Calculations with MACE-MPA-0 in MACE 0.3.16 were used to find, among 12 crystals of space group Cm, one whose bulk modulus is 83.12 GPa, within 4.00 GPa. One candidate was calculated at a time. The volume per atom of each candidate is known from earlier calculations and is listed below.

| candidate | volume per atom (Å³) |
|---|---|
| Al4In2Sb3As3 | 28.2 |
| Si13Ge | 20.6 |
| Al5CoAg | 15.2 |
| Mg3Zn2HgO6 | 13.1 |
| Pt4Se3S5 | 22.0 |
| AlGa3In2As3P3 | 24.0 |
| Al3GaGeSb2Te | 28.6 |
| Tl3AsSe2S | 31.2 |
| Al5Cu3Rh2 | 14.5 |
| Lu3AlO6 | 13.5 |
| TaNb3N4O4 | 14.1 |
| ScAl4InN6 | 12.1 |

Earlier results for crystals of space group Cm show that those with a larger volume per atom mostly have a lower bulk modulus, and this was used to guide the choice of candidates. For TaNb3N4O4, the first candidate, the bulk modulus came out as 191.96 GPa. Too high a result was obtained, and the next candidate, Al4In2Sb3As3, was picked for its larger volume per atom of 28.2 Å³. Its result is 53.97 GPa. The last two results, joined by a straight line, reach the target at a volume per atom of about 25.2 Å³. The candidate nearest to this, AlGa3In2As3P3 (24.0 Å³), gave 69.04 GPa. By a linear estimate through the last two results, the target lies at a volume per atom of about 20.1 Å³. Among the remaining candidates, Si13Ge is closest, at 20.6 Å³, and gave 85.03 GPa. With this value the target of 83.12 GPa is reached within the tolerance, and this crystal was taken as the answer after four runs.